### Adjusting the thickness of a film with (100) faces to reach a required band gap of RbLiSe (P4/nmm)

The question is at which thickness of a film with (100) faces the band gap of RbLiSe (P4/nmm) reaches 2.13 eV, within 0.02 eV. This is answered by calculations with PBEsol in GPAW 26.7.0. Runs can only be performed at the following settings: 6.8, 11.4, 16 and 20.5 Å.

Starting at 20.5 Å, the result is 2.16 eV. 11.4 Å was taken next, giving 2.06 eV. This follows because the first run, made at an extreme setting, was too high, so only settings on one side were left.

The results at 11.4 Å and 20.5 Å bracket the target. A run at 16 Å, between the two, yields 2.12 eV. The result is close enough to the target of 2.13 eV, and three runs were needed in total.